Using PBE+D3(BJ) in VASP 6.6.1, I searched for the strain along [100] under uniaxial stress at which the mean nearest-neighbour distance of Bi3SbTe5Se (Pm) equals 3.0100 Å, within a tolerance of 0.0007 Å. Only the settings -2.4, -1.6, -0.8 and 0 % can be run, and no values in between.

A first run at 0 % gave a value of 3.0120 Å. It is known that stretching a crystal usually moves its atoms apart. As the value was too high, the next run used -0.8 %, and the result was 3.0086 Å. Neither -0.8 % nor 0 % gives a result within the tolerance, although these two settings are neighbours and their results lie on either side of 3.0100 Å. Of the two, -0.8 % comes closest with 3.0086 Å. Interpolating linearly between them would put 3.0100 Å at about -0.47 %.